**Finding the biaxial strain in its plane that gives ZnCdCl4 (single layer) a chosen mean nearest-neighbour distance**

Using PBE in VASP, I searched for the biaxial strain in its plane at which ZnCdCl4 (single layer) has a mean nearest-neighbour distance of 2.544 Å, with a tolerance of 0.001 Å. Because the available runs cover just 0, +0.5, +1 and +2 %, the question can only be answered to the resolution of these settings.

I started at +1 %, which gives 2.536 Å. It is known that stretching a crystal usually moves its atoms apart. As the result up to this point was too low, this pointed towards +2 %, which gave 2.544 Å. As this falls within the tolerance, no further runs were needed.